# Which biaxial strain in the (001) plane brings the mean nearest-neighbour distance of Mg2Zn3O5 (Imm2) to its target value

Our aim was to locate the biaxial strain in the (001) plane at which Mg2Zn3O5 (Imm2) has a mean nearest-neighbour distance of 1.979 Å, allowing a deviation of 0.001 Å, and we did this through a series of MACE-MPA-0 calculations in MACE 0.3.16. Only the settings -4.5, -3, -1.5 and 0 % were available for runs, and no values between them have been computed.

The first run, at 0 %, gave 1.991 Å. The value obtained so far was too high, and since stretching a crystal usually moves its atoms apart, the search moved to -1.5 %, which gave 1.985 Å. The last two runs, joined by a straight line, point to about -3.0 %. At -3 %, the nearest setting we could use, the calculation gave 1.979 Å. This lies within the tolerance, so the search ended here after three runs.